## Screening crystals of four elements by formation energy

Among 13 crystals of four elements, one with a formation energy of −0.46 eV/atom within 0.04 eV/atom is the goal. We compute the formation energy candidate by candidate with r2SCAN+D3(BJ) in the unnamed code.

Previous calculations fix the volume per atom of every candidate. The table below gathers these results.

```
candidate          volume per atom (Å³)
AlGa2In3P6 (Cm)                   22.64
GaInSbAs (Cm)                     28.21
W2MoSeS5 (Cm)                     18.37
TaNbW2S8 (Cm)                     18.70
Ag5PS4I2 (Amm2)                   23.60
Hf2TiNbN2 (Amm2)                  13.98
GaInTeSe2 (R3m)                   25.32
ZrTi3Se4S4 (Cm)                   21.70
MgCu2SiS4 (I-42m)                 18.27
CdHg4Te4Se (R3m)                  33.62
CuAg2PS4 (I-4)                    19.53
Pt6Te6Se5S (P31m)                 22.24
GaHgSeS (P-6m2)                   26.62
```

Among crystals of four elements, a larger volume per atom mostly goes with a higher formation energy, as earlier results show. The search uses this to pick candidates.

The search starts with W2MoSeS5, whose formation energy comes out at −0.96 eV/atom.

Too low, so we pick a crystal with a larger volume per atom. The choice is Ag5PS4I2, at 23.60 Å³, which gives −0.33 eV/atom.

A straight line through the last two results puts the target at a volume per atom of about 22.52 Å³. Of the candidates left, AlGa2In3P6 comes nearest with 22.64 Å³, and it gives −0.45 eV/atom.

This matches the target of −0.46 eV/atom, and the search stops after three runs.